We search for the pressure at which the change in volume per atom of ZrZnIr4 (F-43m) equals −1.636 % within 0.100 %, using MACE-MPA-0 in MACE 0.3.16. Runs can only be done at 1.5, 3, 4.5 and 6 GPa. Nothing in between is available.

The first run, at 6 GPa, gives −2.523 %. Run 1 was at an end of the available range. The value was too low. The search continues on the one remaining side. Setting 4.5 GPa gives −1.926 %.

The last step went the right way but not far enough, so the next run is at 3 GPa. It gives −1.306 %. Settings 3 GPa and 4.5 GPa are neighbours, and their results enclose −1.636 %. Both miss the tolerance. The best available choice is 4.5 GPa, giving −1.926 %, while a straight line between the two results crosses the target at about 3.8 GPa.